## Finding the share of Ge replaced by As that gives NiPd2PtGe4 (Pm) a chosen lattice parameter b

Using UPET with PET-OMAD-S, we search for the share of Ge replaced by As at which the lattice parameter b of NiPd2PtGe4 (Pm) equals 3.588 Å to within 0.002 Å. We are restricted here to a fixed set of settings, namely 0, 6.25, 12.5 and 25 %.

Our starting point is 6.25 %. There the result is 3.604 Å. This is too high, and a single run does not tell us which way to go, so we make a second run at 25 %. It gives 3.639 Å. That step moved us away from the target. The next run is therefore at 0 %, on the other side, and gives 3.589 Å. The value at 0 %, 3.589 Å, lies within the tolerance, and we stop here after three runs.